So here's the problem: of 9 crystals of three elements, which one has an elastic constant C44 of 43.75 GPa, to within 6.00 GPa? We'll compute the elastic constant C44 one candidate at a time, with PBEsol+D3(BJ) in GPAW 26.7.0. The table below lists the mean nearest-neighbour distance for every candidate, taken from earlier calculations.

| candidate | structure | mean nearest-neighbour distance (Å) |
|---|---|---|
| Cd2SeS | P-4m2 | 2.5281 |
| ZnCd3Te4 | P-43m | 2.6671 |
| B2SbAs | P-4m2 | 2.1187 |
| ZnCd3Se4 | P-43m | 2.4941 |
| B2AsP | P-4m2 | 1.9812 |
| Hg2SeS | P-4m2 | 2.5606 |
| GaAl3N4 | P-43m | 1.8996 |
| Zn4SeS3 | P-43m | 2.3178 |
| CsSnAs | P6_3mc | 2.9532 |

The choice is guided by earlier results for crystals of three elements, in which a larger mean nearest-neighbour distance mostly came with a lower elastic constant C44.

1. The first candidate is B2SbAs, which gives 126.35 GPa.
2. The value is above the target, so we move to Hg2SeS, with its larger mean nearest-neighbour distance of 2.5606 Å. It gives 17.45 GPa.
3. Using a straight line through the two latest results, we'd want a mean nearest-neighbour distance of about 2.4539 Å. Among those left, ZnCd3Se4 is nearest at 2.4941 Å, and its result is 25.25 GPa.
4. Fitting a straight line through the last two results gives a mean nearest-neighbour distance near 2.3364 Å. We pick Zn4SeS3, at 2.3178 Å, the nearest one left, and get 46.27 GPa.

So this crystal is the match, and the search ends after four runs.